## Screening crystals of space group C2/m for a target band gap on the k-point mesh

Among 10 crystals of space group C2/m, we look for a band gap on the k-point mesh of 3.26 eV, to within 0.10 eV, running PBE+U in VASP 6.6.1 for one candidate after another. Gaps under 0.1 eV are given as zero.

From earlier calculations, each candidate has a known formation energy:

| candidate | formation energy (eV/atom) |
|---|---|
| KLaMnO3 | -2.56 |
| K4Fe2NiO6 | -1.55 |
| K2LiFe3F12 | -2.83 |
| Ca2Eu2Ni3B5 | 0.14 |
| Eu2MgCdP3 | -0.86 |
| Sr4LaMn5O15 | -2.59 |
| LiZr2MnF11 | -3.79 |
| Gd3NiIr | -0.52 |
| LuV4Cr3O12 | -2.50 |
| Rb2CoTe2O6 | -1.64 |

Earlier results for crystals of space group C2/m show that those with a higher formation energy mostly have a smaller band gap on the k-point mesh. This guides the choice.

First up: LiZr2MnF11, with a band gap on the k-point mesh of 4.20 eV.

Above target, so the search moves to a higher formation energy: K2LiFe3F12 at -2.83 eV/atom gives 3.22 eV.

With a result matching 3.26 eV, this crystal is the one looked for. It took two runs.